Finding the biaxial strain in the (0001) plane at which Cs4CdNi3F12 (R-3m) has a given density

We want the density of Cs4CdNi3F12 (R-3m) to be 5.14 g/cm³, within 0.02 g/cm³. The question is which biaxial strain in the (0001) plane gives this. Calculations with PBEsol in GPAW answer it. Calculations are available only at 0, +1.2, +2.4 and +3.6 %.

The first run is at 0 %. It gives 5.32 g/cm³. We have a value that is too high. It is known that stretching a crystal usually lowers its density. This points to +1.2 % as the next setting. That run gives 5.24 g/cm³.

By a linear estimate, the target is reached at about +2.7 %. We take +2.4 %, the nearest setting. The run gives 5.17 g/cm³. Right direction, not far enough. Next is +3.6 %, which gives 5.09 g/cm³. The settings +2.4 % and +3.6 % are neighbours. The target 5.14 g/cm³ lies between their results, but neither result is within the tolerance. The closest is +2.4 %, with 5.17 g/cm³. A straight line between the two results reaches the target at about +2.9 %.

The next table sums up every run described above. The order is the order of the runs.

| strain (%) | density (g/cm³) |
|---|---|
| 0 | 5.32 |
| 1.2 | 5.24 |
| 2.4 | 5.17 |
| 3.6 | 5.09 |